For LaLuAl2O6 (P4/mmm), we search for the pressure that gives a change in volume per atom of -2.3 %, within 0.2 %, using PBEsol as implemented in VASP 6.6.1. We compute this quantity only at 2.5, 5, 7.5 and 10 GPa.

Starting at 10 GPa, we obtain a value of -4.2 %.

Because the first run sits at an extreme setting and its value falls short of the target, every remaining candidate lies on one side. The next run uses 5 GPa and yields -2.2 %.

This result lies within the tolerance, and the search ends.